Finding the biaxial strain in the (001) plane at which GeSn (zinc blende) reaches a wanted volume per atom

I search for the biaxial strain in the (001) plane at which the volume per atom of GeSn (zinc blende) comes to 28.2 Å³, accepting a deviation of 0.1 Å³. Each run is an r2SCAN calculation in VASP 6.6.1. Runs are only possible at -1.6, -0.8, 0, +0.8 and +1.6 %.

A first run at 0 % yields 28.8 Å³. −0.8 % is the next setting I try, because the value is too high and stretching a crystal usually gives it more volume. It yields 28.5 Å³.

A linear estimate from the last two runs puts the target at about −1.60 %. I use the nearest setting, −1.6 %, and obtain 28.2 Å³. That is close enough to the target of 28.2 Å³, and I stop.